The aim is to find which of 12 crystals that contain niobium has a mean nearest-neighbour distance of 1.944 Å, within 0.020 Å. The mean nearest-neighbour distance is calculated for one candidate at a time with SevenNet-0 in SevenNet 0.13.0.

The following table gives the known mean atomic mass of each candidate.

| candidate | structure | mean atomic mass (u) |
|---|---|---|
| ZrHfNb2N4 | P2/m | 64 |
| K3Nb2SbO9 | P4/mmm | 38 |
| NbN | P-62m | 53 |
| Sr3Hf2NbO9 | P-3m1 | 57 |
| TaNbW2 | F-43m | 160 |
| NaLiNb2Se6 | R32 | 69 |
| ZrHfNb2O8 | C222 | 49 |
| K2TaNbO6 | P4/mmm | 45 |
| Li2TaNbO6 | R3 | 38 |
| Ta3NbN4 | C2 | 86 |
| Li2NbSe2 | P-4m2 | 53 |
| Sr2NbInO6 | Fm-3m | 48 |

Among crystals that contain niobium, a higher mean atomic mass has mostly come with a larger mean nearest-neighbour distance in earlier results. The search used this to decide which candidate to try.

The first calculation, for Li2NbSe2, gives 2.601 Å.

The result is above the target, so we choose a crystal with a lower mean atomic mass, namely Li2TaNbO6 (38 u). It gives 1.950 Å.

This crystal meets the target within the tolerance, which ended the search after two runs.